Search over biaxial strain in the (001) plane for a chosen mean nearest-neighbour distance of TiO2 (I4_1/amd)

The target is a mean nearest-neighbour distance of 1.921 Å for TiO2 (I4_1/amd), with a tolerance of 0.002 Å. The setting varied is the biaxial strain in the (001) plane. Each run uses PBEsol in CP2K 2026.2. Calculations are available only at -3, -2, -1 and 0 %.

Run 1 is at 0 % and gives 1.933 Å.
A result that is too high calls for a change of setting. The change is chosen because stretching a crystal usually moves its atoms apart. −2 % is taken next. It yields 1.909 Å.
A linear estimate from the last two runs puts the target near −1.0 %. The closest setting that can be used is −1 %. The run there gives 1.921 Å.
This value is close enough to the target. The search is complete.